TaB2 (P6/mmm): matching a target transverse speed of sound through the share of Ta replaced by V

For TaB2 (P6/mmm), we looked for the share of Ta replaced by V at which the transverse speed of sound was 4.621 km/s, give or take 0.100 km/s. We ran PBEsol in VASP 6.6.1 at one setting after another. We could only run calculations at 0, 33.3, 66.7 and 100 %, so we limited the search to these settings.

We began with a run at 100 %, which gave 6.994 km/s.

We had started at one end of the range, and the result there was already too high. Because no setting lay further out on that side, the search could only continue in the other direction. The next run used 33.3 % and returned 4.671 km/s.

This was within the tolerance, so the search stopped here.